**Which of the crystals that contain gallium has the wanted transverse speed of sound**

Which of 11 crystals that contain gallium has a transverse speed of sound of 1.86 km/s, within 0.10 km/s? We calculate the transverse speed of sound for one candidate at a time with PBEsol in VASP.

Each candidate's mean nearest-neighbour distance, taken from earlier calculations:

| candidate | structure | mean nearest-neighbour distance (Å) |
|---|---|---|
| Sc5GaN6 | C2/m | 2.203 |
| Ga2InN3 | I-4m2 | 1.990 |
| Ga2TeSe2 | I4_1md | 2.450 |
| AlGaTeS2 | Pmm2 | 2.341 |
| AlGa2PN2 | P3m1 | 2.004 |
| Ga2Te5 | I4/m | 2.703 |
| Al2GaF9 | P-3m1 | 1.813 |
| AlGaB2As4 | P-42m | 2.212 |
| GaAlSb2 | R-3m | 2.844 |
| AlGa5As4P2 | Pmm2 | 2.410 |
| Ga6Sb3AsP2 | Pm | 2.463 |

Earlier results on crystals that contain gallium show mean nearest-neighbour distance and transverse speed of sound moving in opposite directions in most cases. So a larger mean nearest-neighbour distance points to a lower transverse speed of sound.

Starting with Sc5GaN6, we obtain 5.48 km/s. We need to come down, so we choose Ga2Te5, whose mean nearest-neighbour distance is larger, at 2.703 Å. This gives 1.80 km/s. So this crystal is the one. The search took two runs.